## Matching a required band gap within crystals that contain aluminium

To find a band gap of 3.31 eV within 0.10 eV among 9 crystals that contain aluminium, the candidates are calculated one by one with G0W0@r2SCAN in VASP. Structural relaxation preceded these calculations and was performed with r2SCAN.

Each candidate's mean atomic mass is known in advance and appears in the following table.

| candidate | mean atomic mass (u) |
|---|---|
| Al4AsP3 (R3m) | 34.5 |
| Al2Ga3Sb5 (Imm2) | 87.2 |
| AlInAs2 (P3m1) | 72.9 |
| Al4PN3 (Pm-3m) | 22.6 |
| AlGa2Sb3 (I-4m2) | 88.6 |
| LiAlSe2 (I-42d) | 48.0 |
| LiAlO2 (I4_1/amd) | 16.5 |
| Mg2TaAlO6 (Fm-3m) | 35.3 |
| AlGa2As3 (I-4m2) | 65.2 |

Within crystals that contain aluminium, earlier results link a higher mean atomic mass to a smaller value of band gap in most cases. The candidates are chosen accordingly. For LiAlO2, the first candidate, the calculation gives 9.39 eV. This result is too high, so the next candidate has a higher mean atomic mass: AlInAs2, with 72.9 u. It gives 1.51 eV. A linear estimate from the last two results puts the target near a mean atomic mass of 60.0 u. The nearest remaining candidate is AlGa2As3 (65.2 u), which yields 1.95 eV. A straight line through the previous two results reaches the target at a mean atomic mass of about 41.4 u. Calculating Mg2TaAlO6, the closest remaining candidate at 35.3 u, gives 3.35 eV. The crystal therefore meets the requirement, and no further candidate is examined.